**Target minimum direct gap among sheets that contain molybdenum**

Goal: a minimum direct gap of 1.32 eV ± 0.03 eV among 10 sheets that contain molybdenum. Candidates are calculated one by one (optB88-vdW, CP2K).

Known mean nearest-neighbour distances of the candidates, from earlier calculations:

| candidate | form | mean nearest-neighbour distance (Å) |
|---|---|---|
| WMoS4 | single layer | 2.418 |
| MoO3 | single layer | 1.775 |
| MoTeS | single layer | 2.552 |
| MoTeSe | single layer | 2.636 |
| MoSeS | single layer | 2.484 |
| WMoSe4 | 2 layers | 2.560 |
| WMoBr4O4 | 2 layers | 2.063 |
| MoS2 | single layer | 2.432 |
| MoTe2 | single layer | 2.774 |
| Mo2SeS3 | 2 layers | 2.451 |

In earlier results for sheets that contain molybdenum, mean nearest-neighbour distances and minimum direct gaps mostly move in opposite directions, a larger mean nearest-neighbour distance going with a smaller minimum direct gap. This guides the choice. Start with MoSeS: 1.53 eV. Above the target, so a larger mean nearest-neighbour distance is needed: MoTeSe, at 2.636 Å, gives 1.19 eV. A straight line through the last two results puts the target at a mean nearest-neighbour distance of about 2.578 Å. Nearest among those left is WMoSe4 (2.560 Å), which gives 1.35 eV. This matches 1.32 eV within the tolerance, so this crystal is the one looked for.